Search over biaxial strain in the (100) plane for a chosen strain normal to the plane in ZrNb2N3 (Immm)

Search over the biaxial strain in the (100) plane for ZrNb2N3 (Immm), target strain normal to the plane -2.043 %, tolerance 0.200 %. Method PET-OMat-S, program UPET 0.3.1. Available settings for the runs: -2.4, -1.2, +1.2 and +2.4 %. No other values can be run.

The first calculation, at -1.2 %, yields 1.053 %. So far the value is too high. The next run uses +2.4 %, chosen because a crystal that is stretched in a plane usually gets thinner across it. It gives -2.054 %. That meets the target -2.043 % within tolerance. Search stopped after two runs. For exactly -2.043 %, interpolation gives about +2.39 %.